The target is a maximum zone-centre phonon frequency without LO shift of 445.6 cm⁻¹ for HfN (rock salt), within 0.6 cm⁻¹. To find the strain along [001] under uniaxial stress that gives it, runs with SevenNet-l3i5 in SevenNet 0.13.0 were made. Runs are restricted to 0, +1, +2 and +3 %, and no intermediate settings can be computed.

Starting at 0 %, the calculation yields 438.7 cm⁻¹. A value that is too low, from a first run at an extreme setting, leaves settings on one side only. Next in line was +1 %, which gave 441.5 cm⁻¹. Drawing a straight line through the last two results puts the target near +2.5 %, so the next run is at +2 %. It gives 444.4 cm⁻¹. Right direction, not far enough. Going further, to +3 %, gives 447.6 cm⁻¹. Here no available setting meets the tolerance. The target of 445.6 cm⁻¹ falls between the results for the adjacent settings +2 % and +3 %. The closest result is 444.4 cm⁻¹, from +2 %. On a straight line between the two, the target would lie at about +2.4 %.